Out of 12 tin-doped crystals, which one comes to a substitution energy of 2.19 eV, within 0.20 eV? We check the candidates one after another with PBEsol in the unnamed code.

We can start from earlier results, which give the following values of distance to the site's neighbours for the candidates.

| candidate | crystal structure | defect | mean distance to neighbours (Å) |
|---|---|---|---|
| Cs2AlAgCl6 | Fm-3m | Sn-doped, cell of 40 atoms | 2.61 |
| ScAlGa2O6 | R3 | Sn-doped, cell of 40 atoms | 2.13 |
| ZrHf2Ti2N5 | C2/m | Sn-doped, cell of 30 atoms | 2.22 |
| ZnSiN2 | Pna2_1 | Sn-doped, cell of 32 atoms | 2.02 |
| Mg4Ag3Au | Im-3m | Sn-doped, cell of 32 atoms | 2.90 |
| HfTi2CN2 | Imm2 | Sn-doped, cell of 30 atoms | 2.22 |
| InAg2BiS4 | Pmn2_1 | Sn-doped, cell of 32 atoms | 2.54 |
| Si9Ge5 | R3m | Sn-doped, cell of 42 atoms | 2.55 |
| CsEuSi4 | Pmmm | Sn-doped, cell of 24 atoms | 2.56 |
| Ba2SiO4 | Pnma | Sn-doped, cell of 28 atoms | 1.95 |
| Ga2AsN | R3m | Sn-doped, cell of 28 atoms | 2.57 |
| Li3P | P6_3/mmc | Sn-doped, +2% biaxial strain in the (0001) plane, cell of 72 atoms | 2.78 |

Earlier results for tin-doped crystals offer a useful guide: those with a larger distance to the site's neighbours mostly have a lower substitution energy.

1. The search begins with Sn-doped Ba2SiO4, giving 5.69 eV.
2. That is too high, so the next pick has a larger distance to the site's neighbours: Sn-doped ZrHf2Ti2N5, at 2.22 Å. It gives 6.07 eV.
3. Sn-doped ZrHf2Ti2N5 breaks the rule of thumb. Its result lies further from the target, which shows that the distance to the site's neighbours alone does not decide the outcome. To come down, the next choice is Sn-doped Cs2AlAgCl6, whose distance to the site's neighbours of 2.61 Å is larger. It gives 2.22 eV.

That settles it: this crystal is the one we were after.